At which pressure does the lattice parameter a of SrAl2SnO6 (I-42m) come to 5.246 Å, within 0.004 Å? This question is addressed by PBEsol calculations performed with VASP. Runs are available exclusively at 0, 2, 4 and 6 GPa, and no intermediate settings were examined.

The search begins at 0 GPa, where the value is 5.273 Å. The result to date is too high. It is established that pressure usually shortens the lattice parameters, so the search continues with 2 GPa, for which a value of 5.246 Å is obtained. The target of 5.246 Å is reached at 2 GPa, where the value is 5.246 Å. In total, two runs were needed.